Calculations with PBEsol in VASP 6.6.1 are performed on one candidate at a time to find which of 12 point defects in crystals that contain arsenic has a change in volume per atom of 2.5 %, within 0.1 %.

As a starting point, the distance to the site's neighbours of each candidate, as determined in earlier calculations, is shown below.

```
candidate     crystal structure                      defect  mean distance to neighbours (Å)
Al3GaSbAs2P                  Pm  Mg-doped, cell of 32 atoms                            2.612
B3AsN2                     P3m1   S-doped, cell of 24 atoms                            1.983
Nb2AsP                       Cm  Mo-doped, cell of 24 atoms                            2.532
Al4Ga3Sb3As4                R3m  Zn-doped, cell of 42 atoms                            2.515
In6As3P2N                  P3m1                    11.1% Ge                            2.578
Na3AsSe3                    R3c  Sn-doped, cell of 28 atoms                            2.619
Al5GaAs6                   Pmm2   P-doped, cell of 24 atoms                            2.387
Pd2As                     P-62m                    11.1% Ge                            2.607
Li4Zn4As3P                P-43m  Cd-doped, cell of 24 atoms                            2.630
Ga6As5P                    P3m1  In-doped, cell of 36 atoms                            2.564
In2SbAs                    P3m1                      25% Zn                            2.565
Al2Ga3As4P                  R3m                       25% S                            2.384
```

The choice of candidates was guided by earlier results for point defects in crystals that contain arsenic, according to which those with a larger distance to the site's neighbours mostly show a larger change in volume per atom.

For Mg-doped Al3GaSbAs2P, the first crystal calculated, the change in volume per atom comes out as 0.5 %. The result lies below the target. Accordingly, Cd-doped Li4Zn4As3P, whose distance to the site's neighbours of 2.630 Å is larger, is calculated next and gives 2.5 %. This crystal is therefore the one that was sought, and the search was concluded after two runs.